## Screening of crystals that contain niobium for a target formation energy

Which of 13 crystals that contain niobium has a formation energy of -1.12 eV/atom, within 0.10 eV/atom? Candidates are calculated one after another with r2SCAN, run in GPAW.

Listed below is the mean atomic mass of each candidate, known beforehand.

```
candidate           mean atomic mass (u)
Ta3NbP4 (P3m1)                     94.96
Nb2C (Pnma)                        65.94
HfNb3N4 (C2/c)                     64.15
NbWSi2 (R-3m)                      83.23
Nb3Ru4Mo (Pmmm)                    97.37
HfTaNbN3 (Amm2)                    82.39
Ti2NbWO8 (C222)                    41.71
NbVO4 (I-4m2)                      34.64
Nb5MoN6 (P-6m2)                    53.71
TaNb5C3N3 (P31m)                   60.29
TaNbMo2As8 (Cm)                    88.76
Sr2HfNbO6 (P4/mmm)                 54.26
NbAlNiRu (P4mm)                    69.91
```

Among crystals that contain niobium, a higher mean atomic mass has mostly gone with a higher formation energy in earlier results. The choice is guided by this. For TaNb5C3N3, taken first, the formation energy is -0.98 eV/atom. Since the last value exceeds the target, a candidate with a lower mean atomic mass is chosen. Nb5MoN6 (53.71 u) gives -1.18 eV/atom. The crystal sought has been found.